Here the question is which of 13 crystals that contain cobalt reaches a transverse speed of sound of 2.509 km/s, within 0.030 km/s. The candidates are calculated with EAM in LAMMPS, one at a time.

Each candidate's mean nearest-neighbour distance has been calculated before, and the values are summarised below.

```json
[
  {"candidate": "Fe2Co5Ni", "structure": "P4/mmm", "mean nearest-neighbour distance (Å)": 2.5062},
  {"candidate": "CoCu3", "structure": "P-6m2", "mean nearest-neighbour distance (Å)": 2.5343},
  {"candidate": "Co2CuAg", "structure": "R3m", "mean nearest-neighbour distance (Å)": 2.5384},
  {"candidate": "Fe2Co3Ni3", "structure": "P-4m2", "mean nearest-neighbour distance (Å)": 2.5087},
  {"candidate": "CoNi2Cu4", "structure": "Imm2", "mean nearest-neighbour distance (Å)": 2.5038},
  {"candidate": "CoCu5Pt", "structure": "Cm", "mean nearest-neighbour distance (Å)": 2.5090},
  {"candidate": "Co2Cu2Pt", "structure": "R3m", "mean nearest-neighbour distance (Å)": 2.5366},
  {"candidate": "Ta2Co9W", "structure": "R3m", "mean nearest-neighbour distance (Å)": 2.5590},
  {"candidate": "Fe2CoPd", "structure": "R3m", "mean nearest-neighbour distance (Å)": 2.5476},
  {"candidate": "Co3NiCu2", "structure": "C2/m", "mean nearest-neighbour distance (Å)": 2.5050},
  {"candidate": "Fe7CoNi5Pt", "structure": "P4mm", "mean nearest-neighbour distance (Å)": 2.5130},
  {"candidate": "Co2Cu4Ag", "structure": "C2/m", "mean nearest-neighbour distance (Å)": 2.5302},
  {"candidate": "CoNiPd", "structure": "P3m1", "mean nearest-neighbour distance (Å)": 2.5337}
]
```

In earlier results for crystals that contain cobalt, the mean nearest-neighbour distance and the transverse speed of sound have mostly moved in opposite directions, so that a larger mean nearest-neighbour distance usually means a lower transverse speed of sound. We follow this pattern when choosing the next candidate.

1. First we calculate CoCu3 and obtain 2.429 km/s.
2. As the value falls short of the target, a crystal with a smaller mean nearest-neighbour distance is chosen next. This is Co2Cu4Ag, at 2.5302 Å, and the result is 1.851 km/s.
3. With Co2Cu4Ag, the value moved away from the target rather than towards it. The mean nearest-neighbour distance alone does not decide the outcome, so the search goes on. As the value falls short of the target, a crystal with a smaller mean nearest-neighbour distance is chosen next. This is CoNi2Cu4, at 2.5038 Å, and the result is 2.724 km/s.
4. A linear estimate from the two most recent results suggests a mean nearest-neighbour distance of roughly 2.5103 Å. The closest candidate left is CoCu5Pt, at 2.5090 Å, which yields 2.180 km/s.
5. A straight line through the last two results puts the target at a mean nearest-neighbour distance of about 2.5059 Å. Of the remaining candidates, Fe2Co5Ni comes nearest, with 2.5062 Å, and gives 2.498 km/s.

With this result the search ends: this crystal is the one that was looked for.